Calculations with SevenNet-0+D3(BJ) in SevenNet were run on one candidate at a time to find which of 9 crystals of space group C2 had a formation energy of −1.48 eV/atom, within 0.07 eV/atom. The table below gives the known mean atomic mass of each candidate.

| candidate | mean atomic mass (u) |
|---|---|
| In4Cu3AgS8 | 63.4 |
| Si2GeSnO8 | 31.3 |
| Sn3CO8 | 41.3 |
| BaTi2O5 | 39.1 |
| Zn2Cd3Sn3O8 | 59.5 |
| K2GePbO4 | 52.8 |
| Ga2In3Sb5 | 109.3 |
| MgZn4CdO6 | 41.2 |
| MgZn5O6 | 37.3 |

Candidates were picked using a trend seen in earlier results for crystals of space group C2, where those with a higher mean atomic mass mostly showed a higher formation energy.

The first calculation, for Ga2In3Sb5, gave −0.05 eV/atom.

To bring the value down toward the target, Zn2Cd3Sn3O8 was taken next for its lower mean atomic mass of 59.5 u. The result was −1.19 eV/atom.

The last two results, joined by a straight line, suggested a mean atomic mass of about 46.8 u. The next run was therefore for Sn3CO8, at 41.3 u, and gave −1.46 eV/atom.

With a result within the tolerance around the target of −1.48 eV/atom, this crystal was taken as the match after three runs.